### Screening crystals of three elements for a target minimum direct gap

The target was a minimum direct gap of 2.07 eV, within 0.20 eV. The candidates were 14 crystals of three elements. I calculated one at a time, with PBE in Quantum ESPRESSO 7.5. I didn't relax the structures with the method used here. They had been relaxed with PBEsol beforehand.

Here are the candidates with their known mean atomic masses:

| candidate | mean atomic mass (u) |
|---|---|
| AlGa3Sb4 (P-43m) | 90.40 |
| ScGa5N6 (Cm) | 39.80 |
| AlGa2As3 (Imm2) | 65.20 |
| Sc3InN4 (R-3m) | 38.21 |
| KClO3 (P2_1/m) | 24.51 |
| MgCdS2 (R3m) | 50.21 |
| InAlSb2 (Pmn2_1) | 96.33 |
| LiTaO3 (Pnma) | 47.18 |
| MgMnO3 (I4/mcm) | 25.45 |
| CsPbBr3 (cubic perovskite) | 115.96 |
| AlPO4 (I-4) | 20.33 |
| Pb7Bi4Se13 (C2/m) | 138.04 |
| HfGeO4 (P2/c) | 52.52 |
| ScAuO3 (C2/c) | 57.98 |

I chose by mean atomic mass. In earlier results for crystals of three elements, crystals with a higher mean atomic mass mostly have a smaller minimum direct gap.

The first candidate was InAlSb2. Its minimum direct gap came out at 0.48 eV.

The result was below the target. So I went to a lower mean atomic mass and chose AlGa2As3 (65.20 u). That gave 0.88 eV.

That is too low, so I picked a crystal with a lower mean atomic mass: ScGa5N6, at 39.80 u. It gave 2.22 eV.

This one fits, so I stopped here.